We determine the biaxial strain in the (001) plane at which HfTi2WO8 (Pmmm) has a density of 6.772 g/cm³. The tolerance is 0.010 g/cm³. Calculations use PET-OMat-S as implemented in UPET. Calculations are available only at 0, +0.8, +1.6 and +2.4 %.

Our first run uses 0 % and returns 6.943 g/cm³. The result to date is too high. The next step follows from the fact that stretching a crystal usually lowers its density. Setting +1.6 % gives 6.777 g/cm³. With this result inside the tolerance, the search stops.